# Matching a chosen volume per atom within crystals that contain bromine

Which of these 10 crystals that contain bromine comes to a volume per atom of 25.074 Å³ within 0.800 Å³? Candidates are taken one at a time, with TPSS calculations in VASP 6.6.1.

For guidance, the known mean atomic mass of each candidate:

| candidate | structure | mean atomic mass (u) |
|---|---|---|
| BaPbAsBr | Pmm2 | 125 |
| TlBr | CsCl type | 142 |
| NaBr | rock salt | 51 |
| CsPbBr3 | cubic perovskite | 116 |
| Na2IBr | P4/mmm | 63 |
| Cs2PdI2Br4 | I4/mmm | 105 |
| BaPbPBr | Pmm2 | 114 |
| Mg6AsP2Br3 | R32 | 44 |
| RbHgBr3 | cubic perovskite | 105 |
| Li6Br3N | P-3m1 | 30 |

For crystals that contain bromine, earlier data show a larger volume per atom mostly accompanying a higher mean atomic mass. That trend informs which candidate comes next. First up is RbHgBr3, which gives 35.912 Å³. As the result is above the target, the next candidate should have a lower mean atomic mass. Na2IBr, at 63 u, comes out at 31.350 Å³. Above target, hence a candidate with a lower mean atomic mass: Mg6AsP2Br3, with 44 u, giving 25.347 Å³. This crystal meets the target of 25.074 Å³, so no further candidates need checking.